Calculations with PET-MAD-S 1.6 in UPET serve to find the biaxial strain in the (001) plane that brings the density of YNbO4 (P2/c) to 5.39 g/cm³, to within 0.01 g/cm³. Calculations are available only at 0, +0.8, +1.6 and +2.4 %, so the answer must be chosen from these settings.

Starting at 0 % gives 5.56 g/cm³. The value so far is too high. Since stretching a crystal usually lowers its density, the next run uses +0.8 %, which gives 5.51 g/cm³. A straight line through the last two runs reaches the target near +2.72 %. The nearest available setting, +2.4 %, gives 5.40 g/cm³. This meets the target of 5.39 g/cm³ within the tolerance, and no further runs are needed.